Using MACE-MPA-0 in MACE 0.3.16, I looked for the strain along [001] under uniaxial stress at which the volume per atom of HfTa4C5 (Immm) equals 11.33 Å³ to within 0.01 Å³. The settings available to me were limited to -1, -0.5, 0, +0.5 and +1 %.

My first run, at +0.5 %, gives 11.41 Å³.

So far the value was too high. It is well established that stretching a crystal usually gives it more volume, so the next setting to try was 0 %, and it gave 11.38 Å³.

The linear estimate from the last two runs is about -0.83 %. The nearest setting I can use is -1 %, which gives 11.32 Å³.

Since this is within the tolerance, there was no need for another run.